### Finding the biaxial strain in the (001) plane that gives Y2Sc2InN5 (I4/mmm) a target volume per atom

We looked for the biaxial strain in the (001) plane that brings the volume per atom of Y2Sc2InN5 (I4/mmm) to 12.35 Å³ (tolerance 0.02 Å³), calculating with PET-OMAD-S in UPET. We can carry out calculations at -2.4, -1.6, -0.8 and 0 %, and at no other settings.

The first run, at −0.8 %, gives 12.64 Å³. So far the result is too high, and stretching a crystal usually gives it more volume. That points to −2.4 %, which gives 12.35 Å³. Close enough to 12.35 Å³, so the search is complete.